# Searching crystals of space group F222 for a chosen bulk modulus

We look for the crystal among 11 crystals of space group F222 whose bulk modulus is 194 GPa, within 2 GPa, and calculate the bulk modulus of one candidate at a time with PBEsol in the unnamed code.

The following table reports the formation energy of each candidate as known from earlier calculations.

| candidate | formation energy (eV/atom) |
|---|---|
| ZrTiSi2Ge2 | -0.58 |
| WSiGe | -0.08 |
| TiWSi4 | -0.54 |
| HfTiSi2Ge2 | -0.55 |
| ScVSi4 | -0.47 |
| MoSiGe | -0.31 |
| TiNbSi4 | -0.67 |
| TiNbSi2Ge2 | -0.56 |
| Na4SeSO8 | -1.64 |
| TiVSi4 | -0.62 |
| HfTiSi4 | -0.62 |

The search draws on a trend among crystals of space group F222: in earlier results, those with a higher formation energy mostly show a higher bulk modulus.

The search starts with WSiGe, whose bulk modulus comes out at 209 GPa. The value lies above the target, and MoSiGe, with a lower formation energy of -0.31 eV/atom, comes next. The calculation yields 195 GPa. This crystal fits the target of 194 GPa, and the search concludes after two runs in total.